### NaMgAs (P4/nmm): reaching a set transverse strain by adjusting strain along [001] under uniaxial stress

For NaMgAs (P4/nmm), I want to know at which strain along [001] under uniaxial stress the transverse strain equals 0.193 % to within 0.040 %. I run VASP with PBE at a series of settings to find out. Runs are possible only at -1.5, -0.75, +0.75 and +1.5 %, so the answer has to come from these settings.

I started at +0.75 %, which gives -0.171 %. The value so far was too low. Since a crystal that is stretched in one direction usually shrinks across it, I moved to -0.75 %, on the side this points to, and obtained 0.181 %. This result lies within the tolerance, and I ended the search at this point.